Which of the crystals of four elements reaches a given formation energy

This part of the data set asks which of 10 crystals of four elements has a formation energy of -2.637 eV/atom, within 0.090 eV/atom. The formation energy is calculated for one candidate at a time with LDA in SIESTA 5.4.2.

Earlier calculations give the volume per atom for every candidate, as shown in the following table.

| candidate | volume per atom (Å³) |
|---|---|
| BaSrTl4O4 (P2/m) | 20.316 |
| Zn2AlAgS4 (I-42m) | 19.667 |
| Al2GaInO6 (P-3m1) | 10.031 |
| VWMo2Te8 (P3m1) | 24.154 |
| TiNbPb2O6 (P4/mmm) | 12.375 |
| SnBiSbSe4 (R3m) | 26.822 |
| Y2Pt2SiTe (R3m) | 21.799 |
| HfCu2SnO4 (Cm) | 12.969 |
| HfTa2WSi4 (Pm) | 14.927 |
| Mg2Cd4Te3Se3 (P3m1) | 29.444 |

Within crystals of four elements, previous results show a link between the two properties: a larger volume per atom mostly means a higher formation energy. The next candidate is chosen with this in mind.

1. First, Y2Pt2SiTe is calculated. Its formation energy is -1.117 eV/atom.
2. That is above the target. The next candidate therefore has a smaller volume per atom: Al2GaInO6, at 10.031 Å³, which gives -2.725 eV/atom.

With this result the search is complete. It took two runs in total.